Finding the pressure at which AlAs (zinc blende) reaches a given volume per atom

The target is a volume per atom of 22.266 Å³ for AlAs (zinc blende), within 0.100 Å³, and the setting to find is the pressure. The runs used LDA in SIESTA. Runs are possible only at 0, 2, 4 and 6 GPa.

Run one, at 6 GPa: 21.093 Å³.

The value so far is too low. Since pressure lowers the volume per atom, the next run was 2 GPa, which gave 22.058 Å³.

Still short of the target in the right direction. A run at 0 GPa, further on, gives 22.632 Å³.

Between the neighbouring settings 0 GPa and 2 GPa, the result crosses 22.266 Å³, but neither one is within the tolerance. So no available setting meets the target. The closest result is 22.058 Å³, from 2 GPa. Linear interpolation puts 22.266 Å³ at about 1.3 GPa.

Below is each run mentioned so far, in the sequence in which it was carried out.

| pressure (GPa) | volume per atom (Å³) |
|---|---|
| 6 | 21.093 |
| 2 | 22.058 |
| 0 | 22.632 |